This brief records a search among 12 crystals of three elements for a transverse speed of sound of 4.109 km/s (tolerance 0.100 km/s). Each candidate is calculated in turn with CP2K at the PBE+D3(BJ) level.

Each candidate is listed below together with its known mean atomic mass.

```
candidate                   mean atomic mass (u)
CdSnAs2 (R-3m)                                95
CsPbBr3 (cubic perovskite)                   116
SrAgAs (P6_3/mmc)                             90
AlIn2As3 (I-4m2)                              80
Al4AsP3 (Amm2)                                34
ZnSiN2 (R3m)                                  30
K3LiI4 (Pm-3m)                                79
LiAlAg2 (Heusler)                             62
CsRbCl2 (P4/mmm)                              72
CsRbI2 (P4/mmm)                              118
ZnSiN2 (P3m1)                                 30
Al4As3P (P-4m2)                               45
```

Earlier results for crystals of three elements show that those with a higher mean atomic mass mostly have a lower transverse speed of sound. This relation guides the choice of the next candidate. ZnSiN2 (P3m1) is calculated first. Its transverse speed of sound is 4.381 km/s. The last value being too high, Al4AsP3 follows, with a higher mean atomic mass of 34 u. It returns 4.131 km/s. This crystal therefore meets the requirement, and the search concludes after two runs.